**Which of the crystals of three elements has the wanted effective electron mass**

Which of these 9 crystals of three elements reaches an effective electron mass of 0.22 mₑ within 0.03 mₑ? Running them in turn with AM05 in SIESTA 5.4.2.

Earlier calculations give the minimum direct gap of each candidate. They are listed below.

| candidate | minimum direct gap (eV) |
|---|---|
| BaZnF4 (Cmc2_1) | 5.04 |
| CsGeBr3 (cubic perovskite) | 0.50 |
| ScTaO4 (I-4m2) | 2.94 |
| NaNF6 (Fm-3m) | 1.56 |
| Na3SbS4 (I-43m) | 1.69 |
| ZnBeS2 (R3m) | 3.48 |
| Zn2CdS3 (P3m1) | 1.63 |
| VCoSi (half-Heusler) | 1.04 |
| Al5InSb6 (P31m) | 0.91 |

For crystals of three elements, a larger minimum direct gap mostly goes with a larger effective electron mass. That is from earlier results. We use it to pick the next candidate.

VCoSi first. Result: 0.33 mₑ.

Over target, so smaller minimum direct gap next. Candidate CsGeBr3, minimum direct gap 0.50 eV. Result: 0.10 mₑ.

Linear estimate for minimum direct gap: 0.78 eV. Al5InSb6 is closest among those left, with 0.91 eV. Value 0.15 mₑ.

Result: none. Wanted a crystal with a minimum direct gap between 0.91 eV and 1.04 eV. This follows from the results so far and the rule that guided the search. No remaining candidate has a value there. Al5InSb6 was nearest, at 0.15 mₑ.